This search looks for the strain along [001] under uniaxial stress at which the volume per atom of Ta4VCN4 (Cm) hits 10.731 Å³ to within 0.020 Å³, using r2SCAN as implemented in VASP 6.6.1. Runs are possible only at -3, -1.5, 0, +1.5 and +3 %.

The first run, at 0 %, gives 10.551 Å³. Our last value was too low, and since stretching a crystal usually gives it more volume, we know where to look next. The run at +1.5 % gives 10.635 Å³. Fitting a straight line to the last two runs gives an estimate of about +3.2 %. We take +3 %, as close as we can get, and obtain 10.720 Å³. That is close enough to 10.731 Å³ to count, so the search ends after three runs.